### Finding the share of Ga replaced by Al that gives GaCuS2 (R-3m) the wanted lattice parameter a

Problem: at which share of Ga replaced by Al does the lattice parameter a of GaCuS2 (R-3m) reach 3.562 Å, to within 0.003 Å? We answer this with PBEsol calculations in the unnamed plane-wave code. Keep in mind that calculations are available only at 0, 33.3, 66.7 and 100 %, so the answer has to be one of these settings.

The calculation at 66.7 % comes out at 3.541 Å. Too low. To learn which direction helps, we make a second run at 100 % and obtain 3.519 Å. From the last two runs, a linear estimate gives roughly 35 %. The closest available choice is 33.3 %, where we find 3.562 Å. The target is met within the tolerance, and the search is complete.

All runs discussed so far are collected below in the order in which they were made.

| share replaced (%) | a (Å) |
|---|---|
| 66.7 | 3.541 |
| 100 | 3.519 |
| 33.3 | 3.562 |